Among 11 crystals that contain potassium, one is sought with a band gap of 5.0 eV, within 0.2 eV. Since each band gap must be calculated with PBE in FLEUR, the candidates are taken one by one. Before the present calculations, all structures were relaxed with PBEsol.

The candidates and their known mean atomic mass are as follows.

| candidate | structure | mean atomic mass (u) |
|---|---|---|
| K2WCl6 | Fm-3m | 52.7 |
| K2TaNbO6 | P4/mmm | 44.8 |
| KSmO2 | P6_3/mmc | 55.4 |
| KNa3Cl4 | Pm-3m | 31.2 |
| KInS2 | R-3m | 54.5 |
| K2Na3Cl5 | I4/mmm | 32.4 |
| CsKInAgCl6 | F-43m | 60.7 |
| KMgBi | P4/nmm | 90.8 |
| K5AgSe3 | P-62m | 60.0 |
| KNbO3 | Amm2 | 36.0 |
| K2Na2I2O | I4/mmm | 56.3 |

Since earlier results for crystals that contain potassium show that a higher mean atomic mass mostly comes with a smaller band gap, the candidates are chosen with this in mind.

For K5AgSe3, taken first, the result is 1.1 eV. This is too low, so a crystal with a lower mean atomic mass is chosen next: KNa3Cl4, with a mean atomic mass of 31.2 u. It gives 4.9 eV. This crystal is therefore the one that was sought, and the search ends here.